The question is which of 11 crystals of space group R3m has a volume per atom within 0.60 Å³ of 22.31 Å³. Calculations with PBE in Quantum ESPRESSO are made for one candidate after another. The candidates and their known mean atomic masses are listed below.

<table>
<tr><th>candidate</th><th>mean atomic mass (u)</th></tr>
<tr><td>Ge2SnN4</td><td>45.71</td></tr>
<tr><td>Si3Ge7</td><td>59.27</td></tr>
<tr><td>Hg2AsF</td><td>123.78</td></tr>
<tr><td>ZnHgSeS</td><td>94.25</td></tr>
<tr><td>MgS</td><td>28.18</td></tr>
<tr><td>MgZn2Cd2Te5</td><td>101.79</td></tr>
<tr><td>Al2O3</td><td>20.39</td></tr>
<tr><td>Zn5Se2S3</td><td>58.10</td></tr>
<tr><td>CoPtSeO</td><td>87.25</td></tr>
<tr><td>LuSc3AlN5</td><td>40.69</td></tr>
<tr><td>Ge4Sn</td><td>81.85</td></tr>
</table>

Earlier results for crystals of space group R3m show that those with a higher mean atomic mass mostly have a larger volume per atom. This guides the choice of candidates.

1. The search starts with Ge4Sn, which gives 26.33 Å³.
2. Since the result lies above the target, a crystal with a lower mean atomic mass is taken next: Si3Ge7, at 59.27 u, which gives 22.67 Å³.

With this result, the target of 22.31 Å³ is met within the tolerance. The crystal sought has thus been found.